## Searching crystals of space group R3 that contain nitrogen for a target band gap

Can one of 12 crystals of space group R3 that contain nitrogen reach a band gap of 3.44 eV? A match within 0.10 eV counts. We test candidates one after another with PBEsol, run in Quantum ESPRESSO 7.5. The mean atomic mass of every candidate is already known. The table lists it.

```
candidate   mean atomic mass (u)
Ga2InN3                     49.4
Ga3AsN2                     52.0
B6PN5                       13.8
Si3Sn3N8                    39.5
AlGa2N3                     34.7
Ga2BN3                      32.0
AlAs2N3                     36.5
Ta5NbN6                     90.1
AlGa7As6N2                  62.0
W2MoN3                      84.3
Al5InN6                     27.8
GaIn3C6N12                  29.7
```

Earlier results give a useful hint, at least for crystals of space group R3 that contain nitrogen. The mean atomic masses and band gaps mostly move in opposite directions. So a candidate with a higher mean atomic mass likely has a smaller band gap. The search begins with Si3Sn3N8. The calculation gives 1.45 eV. To bring the value up, we need a lower mean atomic mass. B6PN5 has 13.8 u and gives 3.49 eV. That is close enough to 3.44 eV. The search among the crystals ends here.